Finding the pressure that gives Ta5NbN6 (Cm) a chosen mean nearest-neighbour distance

Which pressure yields a mean nearest-neighbour distance of 2.0660 Å (within 0.0020 Å) for Ta5NbN6 (Cm)? We answer with PBE calculations in CP2K. Only 0, 5, 10 and 20 GPa are available as settings for the runs.

A first run at 0 GPa returns 2.0827 Å. The current result is too high. We use the fact that pressure usually brings the atoms closer together and choose 10 GPa as the next setting. This run gives 2.0649 Å. This matches the target 2.0660 Å within the tolerance, so no further run is needed. The search uses two runs.